Finding the strain along [100] under uniaxial stress that gives Ti2TaNbAl12 (Pmmm) a chosen uniaxial stress

This part searches for a value of the strain along [100] under uniaxial stress that brings the uniaxial stress of Ti2TaNbAl12 (Pmmm) to 2.069 GPa. Results within 0.400 GPa count as a match. The method is PBEsol, and the program is VASP. The calculations can only be done at -2, -1, +1 and +2 %.

I started at +2 %. This gives 3.694 GPa.

So far the result is too high. Since more stretching needs more tensile stress, the next setting should be -1 %. The run with -1 % gives -1.843 GPa.

I drew a straight line through the last two results. It meets the target at about +1.1 %. The nearest setting is +1 %, which gives 1.870 GPa.

The result matches 2.069 GPa within the tolerance. So the search stops after three runs.